I am searching for the strain along [0001] under uniaxial stress that brings the volume per atom of NbMo2N3 (P-6) to 11.123 Å³, within 0.007 Å³. Each run is an r2SCAN calculation in VASP 6.6.1. My runs have to be done at one of -1.5, -0.75, 0, +0.75 and +1.5 %.

Starting at 0 %, I get 11.047 Å³. The current value is too low, and stretching a crystal usually gives it more volume. That points me to +1.5 %, which came out at 11.118 Å³. This is within tolerance, so the search ends after two runs.